The goal is an effective electron mass of 0.742 mₑ, within 0.030 mₑ, and the candidates are 10 crystals that contain scandium. Calculations with PBE in Quantum ESPRESSO are done for one candidate at a time.

For each candidate, the minimum direct gap has been calculated before. These values are collected in the table below.

```
candidate	minimum direct gap (eV)
KScTeS (R3m)	1.322
YSc2GaN4 (P4mm)	0.502
CaSc2HfO6 (P4/mmm)	1.794
ScNbGe2O6 (Amm2)	2.963
CsScTeSe (Fmmm)	1.802
Sc2AlInN4 (P2/m)	1.547
ScGa6InN8 (P-42m)	1.541
CaSc2ZrO6 (R3)	4.385
NaScSe2 (R-3m)	1.924
Lu2ScAlO6 (R3)	4.814
```

Among crystals that contain scandium, a larger minimum direct gap has mostly gone together with a larger effective electron mass in earlier results, and the search uses this to choose the next candidate.

The first candidate is CaSc2ZrO6, and its effective electron mass comes out at 2.710 mₑ. This is too high, so the next candidate has a smaller minimum direct gap: YSc2GaN4, whose minimum direct gap is 0.502 eV. It gives 0.464 mₑ. A linear estimate from the last two results places the target near a minimum direct gap of 0.983 eV. The closest remaining candidate is KScTeS (1.322 eV), which gives 0.713 mₑ. This crystal meets the requirement, and the search ends here.